This search covers 15 crystals of space group Fm-3m. The target is a band gap of 4.787 eV, within 0.200 eV, calculated with HSE06@PBE in GPAW 26.7.0 for one candidate at a time. Structural relaxation had been carried out earlier with r2SCAN, not with the method of these calculations. Each candidate's mean atomic mass is known beforehand and given in the table.

| candidate | mean atomic mass (u) |
|---|---|
| Li2PtCl6 | 46.9 |
| CaSnF6 | 34.1 |
| Cs2PtI6 | 135.8 |
| Sr2HfSiO6 | 47.8 |
| Sr2HfGeO6 | 52.2 |
| Cs2PtCl6 | 74.8 |
| KLaHf2O6 | 63.1 |
| Cs3Bi | 151.9 |
| Cs2YAgBr6 | 94.2 |
| Cs2TaNbO6 | 63.6 |
| ZrSn2PbO6 | 63.2 |
| Cs3SbBr6 | 100.0 |
| Li3YBr6 | 58.9 |
| Ba2YNbO6 | 55.2 |
| Cs2AgBiBr6 | 106.2 |

Among crystals of space group Fm-3m, a higher mean atomic mass has in earlier results mostly gone with a smaller band gap. The search makes use of this. For the first candidate, Cs3Bi, the band gap is found to be 0.824 eV. As the value is below the target, Cs2PtCl6 is tried next, having a lower mean atomic mass (74.8 u). It yields 3.377 eV. This is too low, so a crystal with a lower mean atomic mass is taken next: Sr2HfGeO6, whose mean atomic mass is 52.2 u. It gives 6.427 eV. A linear estimate places the target at a mean atomic mass of about 64.4 u. Among the remaining candidates, Cs2TaNbO6 is nearest with 63.6 u, and its result is 3.269 eV. By a linear estimate from the last two results, the target corresponds to a mean atomic mass of about 58.1 u. The nearest remaining candidate is Li3YBr6, at 58.9 u. It gives 3.991 eV. Since the result is too low, Ba2YNbO6 is chosen next for its lower mean atomic mass of 55.2 u. The result is 4.880 eV. This lies within the tolerance of the target, and the crystal is the one looked for. The search ends after six runs.